For HgSe (zinc blende), at which share of Se replaced by S does the density come to 8.21 g/cm³ within 0.02 g/cm³? This is settled by LDA calculations in GPAW 26.7.0. For reference, the available settings are 0, 25, 50, 75 and 100 %, and no others.

Starting at 75 %, the result is 7.96 g/cm³.

The result falls short of the target, but one run alone says nothing about the direction, so 25 % is tried next and gives 8.20 g/cm³. This meets the target of 8.21 g/cm³ to within the tolerance, and the search ends.